## Tuning the density of NbSbCl8 (C2/m) by pressure

The question is which pressure brings the density of NbSbCl8 (C2/m) to 3.175 g/cm³, within 0.020 g/cm³. Each run uses vdW-DF-cx in SIESTA 5.4.2. Runs can be made at 0, 0.5, 1 and 2 GPa and at no other settings.

The first run, at 0 GPa, gives 3.070 g/cm³. Because pressure raises the density, a value that is too low points to 1 GPa. That setting gives 3.252 g/cm³. A linear estimate from the last two runs puts the target near 0.58 GPa. The closest setting, 0.5 GPa, yields 3.170 g/cm³. That meets the target of 3.175 g/cm³ within tolerance. The search stops here, after three runs.